For TiSi (Cmmm), the strain along [001] under uniaxial stress is varied until the mean nearest-neighbour distance reaches 2.6279 Å within 0.0010 Å. Each run is a PBEsol calculation in CP2K. The data set covers -3, -2, -1 and 0 % and no intermediate settings.

First, at −1 %: 2.6186 Å. So far the result is too low, and stretching a crystal usually moves its atoms apart. This points to 0 % as the next setting. It gives 2.6278 Å. That result is close enough to 2.6279 Å, and the search stops after two runs.